### Finding the biaxial strain in the (0001) plane at which HfWSiC (R3m) attains a chosen density of states near the Fermi level

I sought the biaxial strain in the (0001) plane at which the density of states near the Fermi level of HfWSiC (R3m) reaches 0.52 states/eV per atom within 0.01 states/eV per atom, using rSCAN calculations in VASP 6.6.1. All calculations start from structures that I relaxed previously with PBEsol. Calculations can be carried out only at the following settings: -3, -2, -1 and 0 %.

The first run, at 0 %, gave 0.35 states/eV per atom. My first run, at an end of the range of settings, fell short of the target. With every remaining setting on one side of it, I continued with -1 % and obtained 0.45 states/eV per atom. The last two runs, joined by a straight line, point to about -1.7 %. At -2 %, the closest available setting, I obtained 0.52 states/eV per atom. This is close enough to 0.52 states/eV per atom to fall within the tolerance, so no further runs were needed.